The task is to find the biaxial strain in the (0001) plane at which the volume per atom of WS2 (P6_3/mmc) reaches 17.61 Å³, within 0.07 Å³, using GFN1-xTB calculations in tblite 0.8.0. Runs are possible at 0, +1.2, +2.4 and +3.6 % only, so the answer has to be one of these settings.

With the setting at 0 %, the first result is 17.08 Å³. With the value too low, the choice of the next setting follows from the fact that stretching a crystal usually gives it more volume. It is +2.4 %, with a result of 17.75 Å³. With the target bracketed by the runs at 0 % and +2.4 %, a setting in between, +1.2 %, comes next and yields 17.41 Å³. No available setting reaches the target of 17.61 Å³ within the tolerance. It lies between the results for the neighbouring settings +1.2 % and +2.4 %, but neither comes close enough. The closest is +2.4 %, with 17.75 Å³, and a straight line between the two results reaches 17.61 Å³ at about +1.9 %.